For RbPbI2Br (P4/mmm), the band gap should be 0.68 eV, within 0.03 eV. Which pressure gives this? optB88-vdW calculations in VASP are used to find out. The geometries used here were relaxed with another method, PBEsol. Runs are possible only at 0, 1, 2, 3 and 4 GPa.

The first run is at 0 GPa. It gives 1.31 eV. The first value was too high, and it came from an end setting. Only one direction is open. The next run uses 1 GPa and gives 1.14 eV.

A straight line through the last two runs reaches the target at about 3.7 GPa. The nearest available setting is 4 GPa. It gives 0.68 eV. That is close enough. The search took three runs.